## Crystals that contain tin with a prescribed formation energy

Which of 10 crystals that contain tin has a formation energy of −1.477 eV/atom, within 0.070 eV/atom? Candidates are calculated one after another with SevenNet-l3i5 in SevenNet. The table lists the mean nearest-neighbour distance for each candidate, known from earlier calculations.

```
candidate       structure  mean nearest-neighbour distance (Å)
In2SiSnO7              Cm                                1.849
CdCu2SnTe4           Ama2                                2.666
Sn2Pb4P2O13          Imm2                                1.939
ThPdSn       half-Heusler                                2.947
SnS2                Fd-3m                                2.601
Si4Ge3SnC2             Cm                                2.072
ZrHfSn2O8              Pm                                2.063
Mg2Sn3O8           P6_3mc                                2.067
Mg2SnPBr3          P4/mmm                                2.801
ZrGe2SnO6          P4/mmm                                2.199
```

Among crystals that contain tin, a larger mean nearest-neighbour distance has mostly gone with a higher formation energy in earlier results, and the search uses this to choose.

Starting with ThPdSn gives −0.872 eV/atom. Too high a value calls for a smaller mean nearest-neighbour distance. The candidate CdCu2SnTe4, with 2.666 Å, is calculated next and gives −0.223 eV/atom. Against expectation, the result for CdCu2SnTe4 moves away from the target, so mean nearest-neighbour distance is not the only influence. Since the result exceeds the target, Si4Ge3SnC2 follows, its mean nearest-neighbour distance being smaller at 2.072 Å. The result is 0.181 eV/atom. With Si4Ge3SnC2, the result moves the wrong way, which shows that mean nearest-neighbour distance alone does not decide the outcome. With the result too high, Sn2Pb4P2O13 is chosen for its smaller mean nearest-neighbour distance of 1.939 Å. It returns −1.455 eV/atom. With −1.455 eV/atom, Sn2Pb4P2O13 meets the target of −1.477 eV/atom. The search took four runs.